# The band gap of crystals of three elements and a search for a target value

Among 9 crystals of three elements, I look for one with a band gap of 1.94 eV, allowing 0.10 eV either way. Each candidate is calculated separately with PBE in Quantum ESPRESSO. For the structures themselves I relied on a prior relaxation with LDA. The mean atomic mass of each candidate is already known and is listed below.

```
candidate          mean atomic mass (u)
CoNiSi2 (P4mm)                       43
GaCuSe2 (I-42d)                      73
Ti2TaAl3 (P4/mmm)                    60
AlGaO3 (C2/m)                        29
HfGeO4 (Cmmm)                        53
ZnGeN2 (Pna2_1)                      42
TiInNi (Amm2)                        74
HfSiO4 (I-4m2)                       45
InCuO (Cmme)                         65
```

Earlier results for crystals of three elements show that those with a higher mean atomic mass mostly have a smaller band gap. I use this to guide my choice.

For InCuO, the first crystal I calculate, the result is 0.00 eV. To bring the value up, I go to a crystal with a lower mean atomic mass: HfSiO4 (45 u). It gives 4.25 eV. The linear estimate from the last two results is a mean atomic mass of about 56 u. Among the remaining crystals, HfGeO4 with 53 u is nearest, and its result is 1.87 eV. That matches the target of 1.94 eV, and I stop after three runs.